Aim: a crystal among 13 crystals that contain nitrogen with an elastic constant C12 of 81.4 GPa, within 6.0 GPa. Method: MACE-MPA-0 in MACE, one candidate at a time. For each candidate the formation energy is available from earlier calculations and is listed here.

| candidate | structure | formation energy (eV/atom) |
|---|---|---|
| TaNb3N4 | P-6m2 | -1.10 |
| Al3Ga2InN6 | P31m | -0.87 |
| Sc5Al2N7 | I-4m2 | -1.54 |
| Cr3InN | Pm-3m | -0.10 |
| HfV2CN2 | P3m1 | -1.02 |
| VMo3N4 | P6_3/mmc | -0.52 |
| Hf8B3NO4 | R-3m | -1.82 |
| CdGeN2 | R-3m | 0.68 |
| In6AsP2N3 | P3m1 | 0.05 |
| NbRuCN | P3m1 | -0.13 |
| Zr2HfN3 | P-3m1 | -1.78 |
| AlGaIn2N4 | P-42m | -0.43 |
| Nb6CN2 | P-3m1 | -0.70 |

Among crystals that contain nitrogen, a higher formation energy has mostly gone with a lower elastic constant C12 in earlier results. I let this guide my choice.

1. I begin with NbRuCN and obtain an elastic constant C12 of 94.0 GPa.
2. With the result above the target, I go to a higher formation energy and calculate In6AsP2N3 (0.05 eV/atom). It gives 55.4 GPa.
3. Linear estimate from the last two results: the target at a formation energy near -0.07 eV/atom. The closest remaining candidate is Cr3InN, with -0.10 eV/atom, and it yields 81.1 GPa.

With this crystal the target is met, and I end the search after three runs.